The task was to identify which of 10 crystals of space group Pmm2 has a mean nearest-neighbour distance of 1.512 Å within 0.040 Å. The mean nearest-neighbour distance was computed successively for individual candidates with rev-vdW-DF2 in VASP. The mean atomic mass of each candidate is already known and is listed below.

```
candidate  mean atomic mass (u)
GaBN2                     27.14
B3SbN4                    26.28
FeCoTeSe                  80.34
Cr2SBr2O                  51.98
W3MoS8                    75.33
ReMo3Se8                  92.15
Cr2SeBr2O                 59.79
TiNbW2Se8                 95.02
InB3N4                    25.41
Cr2TeBr2O                 67.90
```

For crystals of space group Pmm2, earlier results indicate that the mean nearest-neighbour distance is mostly larger where the mean atomic mass is higher. The search made use of this relation.

The first candidate, Cr2SBr2O, gives a mean nearest-neighbour distance of 2.283 Å. The value lies above the target. The next candidate, B3SbN4, has a lower mean atomic mass of 26.28 u and gives 1.485 Å. The result lies within the tolerance, and this crystal is therefore the one sought.